The density of Pb3Te2S (I4/mmm) should come to 7.576 g/cm³ (tolerance 0.020 g/cm³). The biaxial strain in the (001) plane is varied, and each setting is calculated with r2SCAN in VASP 6.6.1. Calculations are limited to -1.6, -0.8, 0, +0.8 and +1.6 %.

Run 1, at 0 %, yields 7.788 g/cm³. Current value too high. As stretching a crystal usually lowers its density, +1.6 % is the setting to try now. It gives 7.565 g/cm³. Close enough to 7.576 g/cm³. Stopped after two runs. Between the runs, the exact value of 7.576 g/cm³ would be hit at roughly +1.521 %.